### Adjusting thickness of a film with (111) faces to reach a given mean nearest-neighbour distance in CaF2 (fluorite)

Goal: a mean nearest-neighbour distance of 2.3306 Å for CaF2 (fluorite), within 0.0007 Å, set by thickness of a film with (111) faces. All runs are PET-MAD-S 1.6 calculations in UPET. Calculations can be set up at 6.4, 9.6, 12.7 and 15.9 Å and at no other settings.

Starting at 9.6 Å gives 2.3399 Å.
Above target, direction unknown. Next run at 6.4 Å: 2.3303 Å.
This is close enough to 2.3306 Å. The search is complete.